Our aim was to locate the strain along [010] under uniaxial stress at which LaCuS2 (P2_1/c) has a uniaxial stress of -0.99 GPa, allowing a deviation of 0.20 GPa, and we did this through a series of PBE calculations in SIESTA. The set of settings we were able to run comprises -2, -1, +1 and +2 % and nothing else.

The search opened with a run at +1 %, which gave 1.02 GPa. The value obtained so far was too high, and since more stretching needs more tensile stress, the search moved to -1 %, which gave -1.01 GPa. The result matches the target of -0.99 GPa within the tolerance, and with two runs made the search was finished. The runs suggest, by interpolation, that the precise value of -0.99 GPa would be obtained at around -0.98 %.